# Setting the biaxial strain in the (001) plane for a given mean nearest-neighbour distance of AlNiPtAs (Pmn2_1)

It is to be determined at which biaxial strain in the (001) plane a mean nearest-neighbour distance of 2.4593 Å ± 0.0008 Å is obtained for AlNiPtAs (Pmn2_1). PBE calculations are run in VASP for this. No settings other than -0.75, 0, +0.75 and +1.5 % are accessible for the runs.

At 0 %, a value of 2.4639 Å is found in the first run. The result is too high, and the direction cannot be told from a single run. At -0.75 %, 2.4695 Å is then found.

A straight line through the last two runs reaches the target at about +0.62 %. The nearest available setting, +0.75 %, gives 2.4588 Å. Since the tolerance is satisfied, the search stops at this point, after three runs.

The runs are summarised below in the order in which they were made.

| strain (%) | mean nearest-neighbour distance (Å) |
|---|---|
| 0 | 2.4639 |
| -0.75 | 2.4695 |
| 0.75 | 2.4588 |